The maximum gap near the Fermi level of point defects in crystals that contain gallium: selection of a crystal with the wanted value

Among 10 point defects in crystals that contain gallium, one with a maximum gap near the Fermi level of 1.5 eV within 0.1 eV is searched for. Each candidate is calculated in turn with PBEsol using the unnamed code.

For each candidate, the distance to the site's neighbours from previous calculations is shown in the table below.

| candidate | crystal structure | defect | mean distance to neighbours (Å) |
|---|---|---|---|
| Y2ScGaN4 | R3m | Pb-doped, cell of 32 atoms | 2.3156 |
| Al2Ga3As5 | R3m | Sb-doped, cell of 40 atoms | 2.5817 |
| GaIn3O6 | R3 | Zr-doped, cell of 40 atoms | 2.1203 |
| Al2GaB2N5 | R3m | Cd-doped, cell of 40 atoms | 2.0658 |
| GaAl3N4 | Pm | Si-doped, cell of 32 atoms | 1.7874 |
| Al2GaAs2P | Cm | Se-doped, cell of 36 atoms | 2.5318 |
| ScGaInN3 | P3m1 | 8.33% O | 2.2572 |
| Ga4In2As3P3 | P1 | Zn-doped, cell of 36 atoms | 2.4077 |
| Y3Al2GaIn2N8 | Cm | Zr-doped, cell of 32 atoms | 2.2426 |
| AlGa5As3P3 | Pm | Si-doped, cell of 24 atoms | 2.3899 |

Earlier results for point defects in crystals that contain gallium show that those with a larger distance to the site's neighbours mostly have a smaller maximum gap near the Fermi level. This is used to guide the choice of candidates.

Si-doped GaAl3N4 is calculated first, giving 3.4 eV. The result is too high. Pb-doped Y2ScGaN4, whose distance to the site's neighbours is larger at 2.3156 Å, follows and gives 0.5 eV. The linear estimate based on the last two results is a distance to the site's neighbours of 2.1335 Å. Zr-doped GaIn3O6, with 2.1203 Å, is the closest candidate left, and 1.5 eV is obtained. The crystal sought is thus identified after three runs.